The question here is at which strain along [0001] under uniaxial stress the mean nearest-neighbour distance of Al5SbAs4 (R3m) reaches 2.4800 Å, within 0.0020 Å. We answer it with calculations using PBEsol in VASP. Calculations are available only at the following settings: -0.8, 0, +0.8 and +1.6 %.

Starting at 0 %, we obtain 2.4768 Å. Given that the value is too low and that stretching a crystal usually moves its atoms apart, the appropriate next setting is +0.8 %. It yields 2.4852 Å. For the settings available, 2.4800 Å cannot be hit. It lies between the results of the neighbouring settings 0 % and +0.8 %, and neither is within the tolerance. The nearest result is 2.4768 Å, from 0 %. Drawing a straight line between the two gives about +0.30 % for the target.